### A search over the biaxial strain in the (11-20) plane for a chosen density of BaCd2P2 (P-3m1)

The question here is which biaxial strain in the (11-20) plane brings the density of BaCd2P2 (P-3m1) to 5.38 g/cm³ within 0.02 g/cm³, and we address it with PBEsol in CP2K 2026.2. Only the settings -3, -1.5, 0, +1.5 and +3 % were available for the calculations, and any answer must be drawn from them.

At -1.5 %, the initial run gives 5.75 g/cm³. The value so far was too high. Because stretching a crystal usually lowers its density, the next run used 0 %, which gave 5.63 g/cm³. Following a linear estimate of about +3.1 % from the last two runs, we take the closest available setting, +3 %, which gives 5.39 g/cm³. The result falls within the tolerance, which ends the search after three runs.